**The volume per atom of TaMnAlRu (F-43m) as the biaxial strain in the (001) plane is varied**

This section finds the biaxial strain in the (001) plane that gives TaMnAlRu (F-43m) a volume per atom of 13.32 Å³, within 0.01 Å³. All runs used LDA as implemented in GPAW 26.7.0. Only -1.5, -1, -0.5 and 0 % are available as settings for the runs.

We started at 0 %. This gives 13.42 Å³. It is known that stretching a crystal usually gives it more volume. The result so far was too high, so the next setting was −0.5 %. This gave 13.35 Å³. We went further in the same direction, to −1.5 %. This gives 13.21 Å³. The results at −1.5 % and −0.5 % bracket the target. A run at −1 %, between them, gives 13.28 Å³. −1 % and −0.5 % are adjacent settings, and the target of 13.32 Å³ falls between their results. Neither result lies within the tolerance. The search therefore ends without a match. The nearest result is 13.35 Å³, from −0.5 %. By linear interpolation, the target would be reached near −0.71 %.